# Selecting from crystals of space group Cmmm by formation energy

Which of 10 crystals of space group Cmmm reaches a formation energy of -2.30 eV/atom, within 0.08 eV/atom? To answer this, the formation energy is computed with PBEsol in VASP for one candidate at a time. Earlier calculations already provide the mean nearest-neighbour distance for every candidate, and these values are collected in the following table.

```
candidate    mean nearest-neighbour distance (Å)
VCr2O6                                     1.883
Pb10Te5SeS4                                2.990
YCoNi4                                     2.446
MnNi2Pd2Pt3                                2.659
Y2ScAlN4                                   2.222
MoSiO4                                     1.810
LaCuPt4                                    2.680
MgHg3O4                                    2.220
TaNb2Ru9                                   2.721
In3Au2Pd                                   2.742
```

The choice is guided by earlier results for crystals of space group Cmmm, where the formation energy is mostly higher when the mean nearest-neighbour distance is larger. For In3Au2Pd, the first crystal calculated, the formation energy is -0.21 eV/atom. This is too high, so the next candidate should have a smaller mean nearest-neighbour distance. The choice is MoSiO4, whose mean nearest-neighbour distance is 1.810 Å, and it gives -2.35 eV/atom. The result matches the target of -2.30 eV/atom within the tolerance, so the search stops with this crystal.